We are looking among 12 crystals that contain calcium for one with a formation energy of -0.76 eV/atom, give or take 0.10 eV/atom. Candidates are calculated one by one with PBE in VASP. Here is the mean nearest-neighbour distance of each candidate, taken from earlier calculations:

| candidate | mean nearest-neighbour distance (Å) |
|---|---|
| CaHfTa2O8 (P2) | 1.98 |
| CaMg4Ta (P-6m2) | 2.91 |
| Ca3SiS (Pm-3m) | 2.84 |
| CaLa2Ti (P-3m1) | 3.32 |
| Ca4Zr4S11O (P1) | 2.52 |
| CaTaO3 (I4/mcm) | 2.13 |
| CaZnAsI (R3m) | 2.79 |
| CaZrO3 (Cm) | 2.10 |
| Ca2Mg4Bi3As (Cm) | 2.90 |
| Ca3MgSi2 (Pn-3m) | 3.03 |
| SrCaZr2O6 (Pmm2) | 2.14 |
| CaPt6PbO8 (Pm-3) | 2.15 |

Among crystals that contain calcium, those with a larger mean nearest-neighbour distance mostly have a higher formation energy as well, judging by earlier results. That shapes which candidate we try. We start with Ca2Mg4Bi3As. Its formation energy is -0.63 eV/atom. Too high. Next is Ca3SiS, whose mean nearest-neighbour distance is smaller at 2.84 Å, and it gives -0.81 eV/atom. This crystal fits the requirement, which wraps up the search after two runs.